The question here is at which thickness of a hydrogen-capped film with (010) faces the ionisation energy of Si7Ge (Cmm2) reaches 5.055 eV, within 0.030 eV. We answer it with PBE calculations in GPAW 26.7.0. The available settings are limited to 4.7, 9.5, 14.2 and 19 Å.

We start at 9.5 Å and get 4.579 eV. Since the value is too low and one run shows no direction, we add a run at 4.7 Å. It comes out at 5.061 eV. This lies within the tolerance around the target of 5.055 eV, and the search stops after two runs.